### Which strain along [1-100] under uniaxial stress gives BaAu5 (P6/mmm) the density we want?

At which strain along [1-100] under uniaxial stress does the density of BaAu5 (P6/mmm) reach 13.904 g/cm³, within 0.010 g/cm³? I answer this with r2SCAN calculations in VASP 6.6.1. For this exercise, runs are possible at 0, +1.5, +3 and +4.5 % only.

The first calculation is at 0 %. It gives 13.950 g/cm³.

With the value too high, I look at what we know: stretching a crystal usually lowers its density. This points me to +3 %, and that run gives 13.876 g/cm³.

According to a linear estimate from the last two runs, about +1.9 % should hit the target. The nearest available choice is +1.5 %. It yields 13.937 g/cm³.

The search ends without a match. The target of 13.904 g/cm³ lies between the results for +1.5 % and +3 %, which are neighbours, yet both miss the tolerance. I report +3 % as the closest, with 13.876 g/cm³. Interpolating linearly between the two gives about +2.3 %.